The aim is to identify, among 13 crystals of four elements, one with a band gap of 3.42 eV (within 0.10 eV), calculating candidates one after another with LDA in GPAW 26.7.0. For every crystal, the structure entering these calculations had first been relaxed with PBE.

Below, the candidates are listed together with their mean atomic mass, which is known beforehand.

| candidate | structure | mean atomic mass (u) |
|---|---|---|
| Ba2Hf2N3F3 | P4mm | 73.1 |
| SrCaZr2O6 | Amm2 | 40.6 |
| CdHgSeS | R3m | 106.0 |
| LaLuAl2O6 | P-3m1 | 46.4 |
| AlGa3Sb2As2 | P1 | 78.7 |
| ZnHgTeSe | P3m1 | 118.1 |
| SiGePbN4 | Pm | 52.0 |
| GePbSeS | P4/mmm | 97.7 |
| BaSrZr2O6 | P4/mmm | 50.3 |
| SrTi2PbO6 | I4mm | 48.7 |
| Sc2TaNbSe6 | R3 | 83.8 |
| HfSiGe2O6 | P4/mmm | 44.8 |
| Li2TaSbO6 | P4/m | 41.3 |

Among crystals of four elements, a higher mean atomic mass has mostly gone with a smaller band gap in earlier results, and the choice of candidates follows this trend.

1. Calculation starts with Ba2Hf2N3F3, which gives 0.00 eV.
2. Since the value falls short, a candidate with a lower mean atomic mass comes next. That is Li2TaSbO6 (41.3 u), which gives 1.52 eV.
3. Since the value is below the target, the next choice is SrCaZr2O6, whose mean atomic mass is lower at 40.6 u. The result is 3.43 eV.

The search thus ends with this crystal, which meets the target within the tolerance.